Which of 8 crystals of space group P4_2nm that contain oxygen has a band gap of 2.485 eV, within 0.090 eV? The band gap is calculated for one candidate at a time, with PBE in VASP 6.6.1.

We already have the volume per atom of each candidate from earlier calculations. They are listed below.

\begin{tabular}{lr}
\hline
candidate & volume per atom (Å³) \\
\hline
CrO2 & 9.6 \\
ScTiTaO6 & 11.6 \\
TiTaAlO6 & 10.6 \\
TiTaGaO6 & 11.0 \\
MnO2 & 9.4 \\
MgTaNbO6 & 11.7 \\
TiO2 & 10.7 \\
VO2 & 10.0 \\
\hline
\end{tabular}

Earlier results for crystals of space group P4_2nm that contain oxygen show that a larger volume per atom mostly goes with a larger band gap. We use this to choose. First candidate: MnO2. Result: 0.440 eV. Below the target. The next candidate, TiTaGaO6, has a larger volume per atom of 11.0 Å³. It gives 1.786 eV. That is too low. So a crystal with a larger volume per atom is next: ScTiTaO6, with 11.6 Å³. It gives 2.290 eV. This is too low, so we need a larger volume per atom. MgTaNbO6 has 11.7 Å³. Its result is 2.460 eV. The result meets 2.485 eV. This is the crystal we sought, found after four runs.